At which biaxial strain in the (010) plane does the density of SiGe (Pmma) come to 4.044 g/cm³, within 0.010 g/cm³? We answered this with PBEsol calculations in GPAW. Only -3, -2, -1 and 0 % are available as settings for the runs.

At −2 %, the result is 4.016 g/cm³.

It is known that stretching a crystal usually lowers its density. The result so far was too low, so the next setting was −3 %. This gave 4.066 g/cm³. No available setting reaches 4.044 g/cm³ within the tolerance. The two neighbouring settings −3 % and −2 % give results on either side of it. Of these, −3 % is closer, with 4.066 g/cm³. Linear interpolation places the target at about −2.6 %.